This search finds the pressure for which SmTi2AlN (P4/mmm) reaches a density of 5.70 g/cm³, with a tolerance of 0.01 g/cm³. Runs use SevenNet-0 in SevenNet 0.13.0. Only the following settings are available for runs: 0, 1.5, 3 and 4.5 GPa.

At 0 GPa, the result is 5.49 g/cm³. The current value is too low, and pressure raises the density. The search therefore moves to 1.5 GPa. The result there is 5.56 g/cm³.

A straight line through the last two runs reaches the target near 4.5 GPa. The nearest available setting, 4.5 GPa, gives 5.70 g/cm³. With this result inside the tolerance, the search ends. It took three runs.